A volume per atom of 12.2 Å³, within 0.3 Å³, is the target of this search among 15 crystals of space group R3m that contain oxygen. For each candidate, the volume per atom is obtained from a separate MACE-MPA-0 calculation in MACE.

The following table gives the known mean atomic mass of every candidate.

```
candidate  mean atomic mass (u)
Na2Li2SeO                 25.81
Ga3PO7                    32.01
Sn4S7O                    59.60
PbTiO3                    60.61
ZnInAuO4                  63.02
ScAlMgO4                  22.89
MgCu4O5                   35.85
Mg3ZnO4                   25.29
TiGe2SnO6                 40.78
Mg2Ag2CO                  48.73
CoAgSO                    53.72
ZnO                       40.69
Zn4SnO5                   46.02
CaPt3PbO8                 73.89
Mg3ScAlO6                 21.90
```

The choice of candidates is guided by earlier results for crystals of space group R3m that contain oxygen, in which a higher mean atomic mass mostly goes with a larger volume per atom.

A first calculation is made for Ga3PO7, yielding 11.5 Å³. The last result falls short of the target. A candidate with a higher mean atomic mass is therefore calculated: MgCu4O5 (35.85 u), which yields 11.8 Å³. A linear estimate from the last two results places the target near a mean atomic mass of 40.97 u. The closest remaining candidate is TiGe2SnO6, at 40.78 u, which yields 13.4 Å³. From the last two results, a linear estimate points to a mean atomic mass of roughly 37.08 u. Among those left, ZnO is closest with 40.69 u. It returns 12.4 Å³. This crystal is therefore accepted as the one looked for, and the search is concluded.